I looked for the share of Se replaced by S that brings the band gap of CdPbTeSe (R3m) to 0.74 eV, within 0.01 eV, using HSE06@PBE in GPAW 26.7.0. Before these calculations, the structures had been relaxed with PBE, which is another method. Keep in mind that runs are only possible at 0, 33.3, 66.7 and 100 %, so the answer has to be one of those settings.

At 33.3 %, the first calculation comes out at 0.59 eV. That's too low, and from one run there's no telling which way to go, so the second run is at 66.7 %. It gives 0.66 eV. Still not there, though the change went the right way. The next run, at 100 %, gives 0.74 eV. Good enough, as it's inside the tolerance, and the search ends there.